We search 12 films with (11-20) faces for an ionisation energy of 6.25 eV, within 0.08 eV, calculating one candidate after another with PBE in VASP. For each candidate, the band gap is already known from earlier calculations, as listed here.

```
candidate         crystal structure                    film  band gap (eV)
ZnSe(11-20)                wurtzite                  10.1 Å            1.9
ScGaIn2N4(11-20)                  –  7 Å, Ga at the surface            1.3
SiGeSn2(11-20)                 P3m1         4.3 Å, H-capped            2.2
ZnHgSe2(11-20)                  R3m                   4.2 Å            1.6
NaCaLaI6(11-20)                P312                  11.9 Å            2.5
Pb2SeS(11-20)                  P3m1                   5.0 Å            1.8
ZnS(11-20)                 wurtzite                   5.8 Å            2.7
In4AsP2N(11-20)                 R3m                   8.2 Å            0.7
La2WO6(11-20)                   R-3                  12.8 Å            3.0
CdHgTeSe(11-20)                 R3m                   9.1 Å            0.9
TiSiC2(11-20)                   R3m                   8.0 Å            0.7
La3LuO6(11-20)                 P3m1                   5.8 Å            2.5
```

Earlier results for films with (11-20) faces show that those with a larger band gap mostly have a higher ionisation energy. We use this to choose the next candidate. Starting with CdHgTeSe(11-20), we get 5.31 eV. That is too low, so the next pick has a larger band gap: ZnSe(11-20), at 1.9 eV. It gives 5.80 eV. A straight line through the last two results puts the target at a band gap of about 2.8 eV. The nearest remaining candidate is ZnS(11-20), at 2.7 eV, and it gives 6.23 eV. ZnS(11-20) meets the target with 6.23 eV, after three runs.